To find which of 13 films with (111) faces that contain nickel has a net spin moment per atom of 1.186 μB within 0.040 μB, candidates are calculated singly with PBEsol in FLEUR.

Earlier calculations give the density of states near the Fermi level for every candidate, as listed below.

```
candidate      crystal structure                     film  DOS within 0.2 eV of the Fermi level (states/eV per atom)
Ni(111)                      fcc                    8.0 Å                                                      1.740
Ni3Pt(111)            Cu3Au type                    6.2 Å                                                      1.823
GaNi6Ge(111)                   –   8 Å, Ge at the surface                                                      1.058
MnNi3(111)            Cu3Au type                    8.1 Å                                                      1.233
Ni2Pd3(111)                    –  11 Å, Ni at the surface                                                      1.917
V2Ni3Si4(111)                  –    9 Å, V at the surface                                                      0.706
AlGaNi6(111)                   –   8 Å, Al at the surface                                                      1.016
AlNi3(111)            Cu3Au type                    8.1 Å                                                      1.034
FeNi3(111)            Cu3Au type                    4.0 Å                                                      1.161
GaNi3(111)                     –   8 Å, Ga at the surface                                                      1.008
Fe6NiPt(111)                   –   8 Å, Ni at the surface                                                      1.262
GaNi6Si(111)                   –   8 Å, Si at the surface                                                      1.052
VNi2Si3(111)                   –   12 Å, V at the surface                                                      0.632
```

Among films with (111) faces that contain nickel, a higher density of states near the Fermi level has mostly gone with a larger net spin moment per atom in earlier results. The search uses this to pick the next candidate. Fe6NiPt(111) comes first and gives a net spin moment per atom of 2.145 μB. The target lies below this value, so VNi2Si3(111), at a lower density of states near the Fermi level of 0.632 states/eV per atom, is calculated next: 0.246 μB. The last two results, joined by a straight line, point to a density of states near the Fermi level of about 0.944 states/eV per atom. GaNi3(111), at 1.008 states/eV per atom, is the closest left and gives 0.201 μB. Contrary to the rule, GaNi3(111) leads away from the target. The density of states near the Fermi level alone does not decide the outcome, and the search continues. With the value too low, the next candidate is MnNi3(111), with a higher density of states near the Fermi level (1.233 states/eV per atom). It yields 1.276 μB. A straight line through the last two points suggests a density of states near the Fermi level of about 1.214 states/eV per atom, so FeNi3(111), with 1.161 states/eV per atom, is next. It gives 1.180 μB. This crystal meets the target of 1.186 μB, so the search stops here.